## Screening crystals of space group P3m1 for a target transverse speed of sound

Which of 15 crystals of space group P3m1 has a transverse speed of sound of 1.97 km/s, within 0.10 km/s? The candidates were calculated one at a time with PET-OMat-S in UPET to answer this. Known from earlier work, the mean nearest-neighbour distance of each candidate appears in the table below.

| candidate | mean nearest-neighbour distance (Å) |
|---|---|
| VW3N4 | 1.96 |
| Cd7HgSe8 | 2.69 |
| Al3Ga2InSb6 | 2.71 |
| Ga3InSb4 | 2.72 |
| Al4SbAs3 | 2.51 |
| ScAlAs2 | 2.52 |
| Si5Ge5C2 | 2.19 |
| Si2SnC3 | 1.93 |
| Al2In4P3N3 | 2.21 |
| Li18Si7Ge | 2.53 |
| TiAlCu | 2.68 |
| ZrNb3Mo2C3 | 2.18 |
| AlIn2Sb3 | 2.78 |
| Cd2HgS3 | 2.58 |
| Al4GaBN6 | 1.82 |

Among crystals of space group P3m1, a larger mean nearest-neighbour distance has mostly gone along with a lower transverse speed of sound in earlier results, which served as a guide in this search. The first calculation, for Al4GaBN6, gives a transverse speed of sound of 4.40 km/s. To bring the value down, the search moves to a larger mean nearest-neighbour distance and takes Li18Si7Ge (2.53 Å), which gives 4.15 km/s. Being too high, the result leads to AlIn2Sb3, a candidate with a larger mean nearest-neighbour distance of 2.78 Å. Its calculation gives 1.95 km/s. That matches 1.97 km/s within the tolerance, so this crystal is the one being looked for.